A target density of states near the Fermi level among elemental crystals

Among 15 elemental crystals, we look for a density of states near the Fermi level of 1.773 states/eV per atom with a tolerance of 0.070 states/eV per atom. The density of states near the Fermi level of each candidate is calculated with r2SCAN+D3(BJ) in VASP, one at a time. Earlier calculations give the mean nearest-neighbour distance of each candidate, as listed below.

```
candidate,structure,mean nearest-neighbour distance (Å)
Sn,P6_3/mmc,2.82
La,hcp,3.68
Sb,bcc,3.24
Zn,hcp,2.60
La,fcc,3.69
As,Cmce,2.47
Si,Pm-3m,2.51
I,I4/mmm,3.21
Se,Pm-3m,2.80
Al,P6_3/mmc,2.80
P,R-3m,2.29
Ag,P6_3/mmc,2.88
Be,hcp,2.19
In,bcc,3.23
Al,bcc,2.74
```

The choice is guided by earlier results for elemental crystals. In these, the crystals with a larger mean nearest-neighbour distance mostly also have a higher density of states near the Fermi level. Candidate 1 is Al (bcc), with a calculated density of states near the Fermi level of 0.380 states/eV per atom. Too low. Following the rule of thumb, we pick La (fcc), with a larger mean nearest-neighbour distance of 3.69 Å. The result is 1.740 states/eV per atom. The result lies within the tolerance around the target, which makes this crystal the answer to the search.